Among 10 crystals that contain silicon, we look for a transverse speed of sound of 3.89 km/s, within 0.08 km/s, by computing one candidate at a time with PET-MAD-S 1.6 in UPET 0.3.1.

We list the known mean atomic mass of the candidates below.

```
candidate	structure	mean atomic mass (u)
ZrTi3Si4	Pmmm	43.40
Si2GeC	P-4m2	35.20
Si4Ge3Sn2Pb	Pm	77.48
ZrPd3Si3Ge	Pm	70.92
Nb6Si2CN3	Amm2	55.64
Nb2Si2CN	P4mm	44.67
Nb3WSi2	C2	86.45
Cu2HgSiSe3S	Cm	78.09
Si9C	R3m	26.48
Pd2Pt2Si3Ge	Pm	94.99
```

The choice of candidates follows a trend seen in earlier results for crystals that contain silicon. In these, a higher mean atomic mass usually comes with a lower transverse speed of sound.

1. Our first calculation, for Nb6Si2CN3, gives 3.61 km/s.
2. This is too low, so we turn to a crystal with a lower mean atomic mass: Nb2Si2CN, with a mean atomic mass of 44.67 u, gives 3.87 km/s.

This crystal is therefore the one we look for, and the search ends.